At which biaxial strain in the (0001) plane does the mean nearest-neighbour distance of Si7Ge (R3) reach 2.3392 Å, within 0.0010 Å? Calculations with PBEsol in GPAW answer this. Only a discrete set of settings can be examined here, namely -4.5, -3, -1.5 and 0 %.

A first calculation at 0 % yields 2.3525 Å.

It helps here to recall that stretching a crystal usually moves its atoms apart. The value obtained so far is too high, so the next run uses -3 %, on the side this indicates, and yields 2.3397 Å. The target of 2.3392 Å is thus met within the tolerance, and the search ends.